# Share of Cu replaced by Ag needed to reach a target density in Mg3Cu5 (C222)

Using PBEsol in SIESTA, we determine at which share of Cu replaced by Ag the density of Mg3Cu5 (C222) comes to 6.69 g/cm³, within 0.06 g/cm³. For this question, results exist at 0, 40, 60, 80 and 100 % only.

At 80 %, the starting point, the result is 7.06 g/cm³. That lies too high. To learn which way the value moves, a second run is made at 60 %. It gives 6.80 g/cm³. Since the last step helped but fell short, we move further, to 0 %, where the value is 5.87 g/cm³. Since the target falls between the values at 0 % and 60 %, we try 40 %, which lies between them, and obtain 6.50 g/cm³. The target of 6.69 g/cm³ lies between the results for 40 % and 60 %, which are neighbouring settings, but neither result is within the tolerance. The closer of the two is 60 %, at 6.80 g/cm³. A straight line between the two results reaches the target at about 53 %.